We sought which of 14 crystals of space group P4/mmm that contain oxygen has a mean nearest-neighbour distance of 2.2769 Å, within 0.0070 Å, calculating the mean nearest-neighbour distance one candidate at a time with SevenNet-l3i5+D3(BJ) in SevenNet.

The table below gives the known mean atomic mass for all candidates.

| candidate | mean atomic mass (u) |
|---|---|
| Sr2ScTaO6 | 49.7 |
| Ba2NaTa3O10 | 62.5 |
| Sr2ScNbO6 | 40.9 |
| Sr2TiMnO6 | 37.4 |
| NaSr2Ta3O10 | 56.3 |
| NaLaSn2O6 | 49.5 |
| La2ScAlO6 | 44.6 |
| HfTiPb2O6 | 73.7 |
| BaSr2Hf4PbO12 | 71.3 |
| NaYSn2O6 | 44.5 |
| BaSrZr2O6 | 50.3 |
| Ba2HfPbO6 | 75.6 |
| SrCaTi2O6 | 31.9 |
| Mg3ZnO4 | 25.3 |

In earlier results for crystals of space group P4/mmm that contain oxygen, crystals with a higher mean atomic mass mostly had a larger mean nearest-neighbour distance as well, which guides the selection here.

The first candidate is NaSr2Ta3O10, with a calculated mean nearest-neighbour distance of 2.0887 Å. Since the result falls short of the target, we moved to a higher mean atomic mass and calculated Ba2HfPbO6 (75.6 u), obtaining 2.2753 Å. This crystal is therefore the one that was looked for, and the search ends after two runs.